At which biaxial strain in the (0001) plane does the density of HfZn3Ga3 (R-3m) reach 7.888 g/cm³, within 0.009 g/cm³? This is answered by calculations with r2SCAN in the unnamed plane-wave code. We can perform runs at -1.5, -1, -0.5 and 0 %, but at no other settings.

Starting at -1 %, the result is 7.943 g/cm³.

Because stretching a crystal usually lowers its density, a result that is too high tells us which side to search next. The protocol takes 0 % and obtains 7.821 g/cm³.

A straight line through the last two runs reaches the target at about -0.55 %. The nearest available setting is -0.5 %, which gives 7.882 g/cm³.

That is within the tolerance, and no further run is needed.